**Identification of a crystal with a target maximum zone-centre phonon frequency without LO shift among crystals of two elements**

Which of the 16 crystals of two elements has a maximum zone-centre phonon frequency without LO shift of 663.09 cm⁻¹? A result within 20.00 cm⁻¹ is accepted, and the maximum zone-centre phonon frequency without LO shift is obtained for each candidate separately from revTPSS calculations in VASP. The mean nearest-neighbour distance of each candidate is known from earlier calculations and is listed in the table below.

```
candidate,mean nearest-neighbour distance (Å)
AlRu (CsCl type),2.582
ScN (rock salt),2.257
NiSi2 (fluorite),2.327
ZrN (rock salt),2.291
InAs (zinc blende),2.650
CdS (wurtzite),2.556
YAs (rock salt),2.898
NbMo (CsCl type),2.776
YSb (rock salt),3.082
GePb (zinc blende),2.759
PtGe (zinc blende),2.407
HfO2 (P4_2/nmc),2.067
TiBe (CsCl type),2.522
BeCo (CsCl type),2.223
AlN (wurtzite),1.894
RuSi2 (fluorite),2.438
```

Earlier results for crystals of two elements show a tendency for a larger mean nearest-neighbour distance to go with a lower maximum zone-centre phonon frequency without LO shift, and this tendency guides the search.

1. The first candidate chosen is YAs. Its maximum zone-centre phonon frequency without LO shift is calculated as 186.12 cm⁻¹.
2. Since the result falls short of the target, the next candidate should have a smaller mean nearest-neighbour distance. HfO2 is chosen (2.067 Å), and 666.95 cm⁻¹ is obtained.

The crystal sought has thus been found, after two runs.